The aim is to find the biaxial strain in the (010) plane at which Ba3B2As4 (P2_12_12_1) has a minimum direct gap of 2.050 eV to within 0.010 eV. Each run is an HSE06@PBE calculation in GPAW. The calculations start from structures that had already been relaxed with PBEsol. Runs are restricted to -2, -1, 0, +1 and +2 %, with no intermediate settings possible.

A first calculation at -1 % returns 1.964 eV. The value is below the target. To see the direction of change, the next run is at 0 %, which gives 2.014 eV. A linear estimate from the last two points gives about +0.7 %. The closest setting available, +1 %, gives 2.055 eV. That matches the target of 2.050 eV within the tolerance, and the search stops here.